The biaxial strain in the (0001) plane is varied until the band gap of AlIn6As2P5 (R3m) lies within 0.008 eV of 1.206 eV. The band gap is obtained with LAK in VASP. The geometries used here come from an earlier relaxation with PBEsol. Only the settings -1.5, 0, +1.5 and +3 % are available for calculation.

Starting at 0 %, the result is 1.358 eV. Too high a value results. A second run at +3 % is made to find the direction and gives 1.204 eV. This result matches the target of 1.206 eV within the tolerance. The search ends here, after two runs.